In this example we ask at which pressure the change in volume per atom of Cu7Ag (P-6m2) reaches -4.8 %, within 0.3 %. We answer the question with calculations using PBEsol in VASP. The calculations can be carried out only at the following settings: 3, 6, 9 and 12 GPa.

We begin at 12 GPa and obtain -7.3 %. With the first run at an end of the range and its result too low, the remaining candidates lie on one side. 6 GPa is run next and gives -4.1 %.

The runs at 6 GPa and 12 GPa lie on either side of the target. We therefore choose 9 GPa, which lies between them, and obtain -5.8 %. The search ends without a setting that meets the tolerance. The target of -4.8 % lies between the results for 6 GPa and 9 GPa, which are neighbouring settings, but neither result is close enough. The closer of the two is 6 GPa, with -4.1 %. A straight line between the two results reaches the target at about 7.2 GPa.